The search covers 11 crystals of four elements, with a target density of 4.12 g/cm³ and a tolerance of 0.20 g/cm³. Calculations are made with PET-MAD-S 1.6 in UPET 0.3.1, one candidate at a time. For each candidate, the known mean atomic mass is given in the following table.

\begin{tabular}{lrr}
\hline
candidate & structure & mean atomic mass (u) \\
\hline
SrHfBi2Sb2 & Aem2 & 154.6 \\
In5SbAs3P & P1 & 95.2 \\
Sn2Pb3Te4Se & Cm & 144.8 \\
Ga2B2PN3 & Cm & 29.3 \\
LiInBiCl & P-6m2 & 91.5 \\
Ga2B3P2N3 & Cm & 27.6 \\
Al5GaSb2As4 & Pmm2 & 62.3 \\
Cs2TiGe3O9 & P6\_3/m & 45.0 \\
AlIn5As2P4 & Cm & 72.9 \\
ZrHf2TiN4 & I-4m2 & 69.0 \\
AlCuSeS & P-4 & 50.4 \\
\hline
\end{tabular}

Among crystals of four elements, a higher mean atomic mass has mostly been found together with a higher density in earlier calculations, and the search is guided accordingly. A density of 7.23 g/cm³ is obtained for Sn2Pb3Te4Se, the first candidate. The result is too high. AlIn5As2P4, whose mean atomic mass is lower at 72.9 u, follows and gives 4.72 g/cm³. A straight line through the last two results puts the target at a mean atomic mass of about 55.7 u. AlCuSeS comes nearest among those left (50.4 u) and gives 4.20 g/cm³. The crystal sought is thus identified after three runs.